## Target density for WMo3N4 (C2/m): scan of biaxial strain in the (001) plane

Calculations with PET-OMAD-S in UPET determine the biaxial strain in the (001) plane that brings the density of WMo3N4 (C2/m) to 10.92 g/cm³ within 0.02 g/cm³. Of all settings, only -0.75, 0, +0.75 and +1.5 % can be used for runs.

Run 1 at -0.75 %: 11.24 g/cm³.

The value so far is too high. Since stretching a crystal usually lowers its density, the next setting is 0 %, which gives 11.14 g/cm³.

A straight line through the last two runs reaches the target at about +1.65 %. The nearest available setting, +1.5 %, gives 10.92 g/cm³.

That matches 10.92 g/cm³ within tolerance, and the search stops here, after three runs.